Calculations with PBEsol, run in the unnamed code, are used to locate the thickness of a film with (10-10) faces at which the mean nearest-neighbour distance of MoN (P6_3/mmc) comes to 2.0684 Å, with a tolerance of 0.0020 Å. Calculations are available at 4.9, 7.4, 9.8 and 12.3 Å and at no other settings.

The first run, at 7.4 Å, gives 2.1052 Å. With only one value, and that one above the target, the direction of the next step is not yet known. A run at 4.9 Å is therefore added, giving 2.0695 Å. That is close enough to the target of 2.0684 Å, so no further run is needed.